The aim here is a mean nearest-neighbour distance of 2.0963 Å for PbZrO3 (Amm2), accurate to 0.0010 Å, and the setting to vary is the biaxial strain in the (001) plane. All runs use PBEsol in Quantum ESPRESSO. We should keep in mind that runs can only be made at the following settings: 0, +1, +2 and +3 %.

At 0 %, the starting point, the result is 2.0931 Å. The value so far is too low. Since stretching a crystal usually moves its atoms apart, the next setting should lie on the side this indicates, and so we take +2 %, which gives 2.1055 Å. The target is enclosed by the runs at 0 % and +2 %. A run at +1 %, between the two, gives 2.0996 Å. So the search stops short. The results for 0 % and +1 %, which are adjacent settings, bracket the target of 2.0963 Å, but neither is close enough. Of the two, 0 % comes nearer, at 2.0931 Å. Drawing a straight line between them, the target would be reached at about +0.5 %.

For reference, all of these runs are collected here in the order they were carried out.

| strain (%) | mean nearest-neighbour distance (Å) |
|---|---|
| 0 | 2.0931 |
| 2 | 2.1055 |
| 1 | 2.0996 |